# Finding the strain along [110] under uniaxial stress at which SrWO4 (I4_1/a) reaches a target density

At which strain along [110] under uniaxial stress does the density of SrWO4 (I4_1/a) reach 6.260 g/cm³, within 0.008 g/cm³? We answer this with r2SCAN calculations in VASP 6.6.1. The choice is limited to -3, -1.5, 0, +1.5 and +3 %. A run at a setting in between is not possible.

We begin with 0 % and obtain 6.294 g/cm³. With the value too high, and knowing that stretching a crystal usually lowers its density, we choose +1.5 %. This run gives 6.255 g/cm³. The value matches 6.260 g/cm³ within the tolerance, and no further run is needed. Between the runs, the exact value 6.260 g/cm³ lies at about +1.31 %.